Screening crystals that contain lead for a target band gap

Among 10 crystals that contain lead, the search looks for a band gap of 2.239 eV, within 0.100 eV. Each candidate is calculated in turn with r2SCAN in the unnamed plane-wave code.

Known volume per atom of the candidates, from earlier calculations, is listed below.

```
candidate	structure	volume per atom (Å³)
Ca4MgGe4Pb3	P-43m	29.10
ZnPbO2	P2_1/m	16.75
GePb	wurtzite	31.84
Si5PbC6	P3m1	11.51
Th3Co3Sn2Pb	Amm2	21.36
ZrSn2Pb3O9	Pmm2	14.03
GeSnPb3	Cm	36.63
ZrTi2Pb3O9	Cmmm	12.98
SnPb2Se3	Immm	28.77
AuPb4	Ccce	29.15
```

Earlier results for crystals that contain lead show that those with a larger volume per atom mostly have a smaller band gap. This guides the choice here. GeSnPb3 is run first and yields 0.000 eV. Too low. Next comes ZnPbO2, with a smaller volume per atom of 16.75 Å³, giving 2.269 eV. This is the crystal that was sought, and the search ends.